Our aim was to tune the biaxial strain in the (0001) plane until the mean nearest-neighbour distance of Li3N (P6/mmm) came within 0.0020 Å of 2.0154 Å. All runs were done in SIESTA with LDA. The calculations could be done at -2, -1, 0, +1 and +2 % only.

At 0 %, the result is 1.9983 Å.
Since stretching a crystal usually moves its atoms apart and our value was too low, it made sense to try +1 % next. That run gave 2.0076 Å.
A linear estimate based on the last two runs gives about +1.8 %. We ran +2 %, as close to that as possible, and obtained 2.0167 Å.
That lies within the tolerance of the target, so no more runs are needed.